Search among crystals of space group I4_1/amd for a given formation energy

The task is to find which of 14 crystals of space group I4_1/amd has a formation energy of -0.8507 eV/atom, within 0.1000 eV/atom. The formation energy is calculated for one candidate at a time with HSE06 in VASP.

Earlier calculations provide the mean nearest-neighbour distance for every candidate, as given in the following table.

\begin{tabular}{lr}
\hline
candidate & mean nearest-neighbour distance (Å) \\
\hline
BiVO4 & 1.8200 \\
HfZnN2 & 2.1784 \\
SiO2 & 1.7546 \\
ZrSiS4 & 2.1998 \\
BaCu2O2 & 1.9979 \\
TaBiO4 & 1.9343 \\
MgHfN2 & 2.1839 \\
HfSiSe4 & 2.3433 \\
BaLi2O2 & 1.9708 \\
ZrSiSe4 & 2.3475 \\
ZrO2 & 2.0688 \\
HfGeO4 & 1.7982 \\
HfSiO4 & 1.7025 \\
ZrSiO4 & 1.7075 \\
\hline
\end{tabular}

Previous results for crystals of space group I4_1/amd point to a common tendency, namely that a larger mean nearest-neighbour distance mostly accompanies a higher formation energy. This informs the choice.

The first calculation, for HfSiO4, yielded -3.3859 eV/atom.

Too low. Following the rule of thumb, HfSiSe4 was chosen next for its larger mean nearest-neighbour distance of 2.3433 Å, and it gave -0.8435 eV/atom.

This identifies the crystal in question, and no further candidates were examined.